The question addressed here was at which thickness of a hydrogen-capped film with (110) faces the minimum direct gap of SnC (zinc blende) would equal 1.87 eV to within 0.08 eV. It was answered with PBE+D3(BJ) calculations in SIESTA. The grid of settings comprised 3.6, 5.3, 7.1 and 8.9 Å only.

Starting at 5.3 Å, we obtained 2.64 eV. As the first result lay above the target and its dependence on the setting was not yet known, the next run was made at 8.9 Å. This gave 1.88 eV. The value was within the tolerance, and the search was complete after two runs.